Calculations with HSE06@PBE, run in GPAW, were used to find the strain along [1-100] under uniaxial stress that brings the band gap of Ge3N4 (P6_3/m) to 3.492 eV, allowing a deviation of 0.020 eV. Atomic positions and cells were taken from a prior relaxation with PBEsol. For this question the available runs cover 0, +1.2, +2.4 and +3.6 % only.

The search begins at 0 %, where the result is 3.631 eV. Too high at the extreme setting, so the next run moves inward. At +2.4 % the result is 3.457 eV. The target lies between the results at 0 % and +2.4 %, so the next run is at +1.2 %, between the two, and gives 3.554 eV. Between the neighbouring settings +1.2 % and +2.4 % the result passes the target of 3.492 eV, but neither of them lands within the tolerance. The best available is +2.4 %, which gives 3.457 eV, and a straight line drawn between the two results meets the target at about +2.0 %.